Which biaxial strain in the (001) plane gives Ba2HfRuO6 (P4/mmm) a mean nearest-neighbour distance of 2.2158 Å? The tolerance is 0.0008 Å. Runs with SevenNet-0 in SevenNet settle this. The permitted settings are -1.6, -0.8, 0, +0.8 and +1.6 %. Runs at other settings are not possible.

Run one is at +1.6 %. It gives 2.2276 Å. It is known that stretching a crystal usually moves its atoms apart. The value reached so far is too high. The next run therefore uses +0.8 %. Its result is 2.2251 Å.

A straight line through the last two runs reaches the target at about −2.18 %. The nearest available setting is −1.6 %. It gives 2.2106 Å. Drawing a straight line through the last two results gives about −0.74 %. The closest setting available is −0.8 %. It yields 2.2161 Å. The tolerance is met. The search is complete after four runs.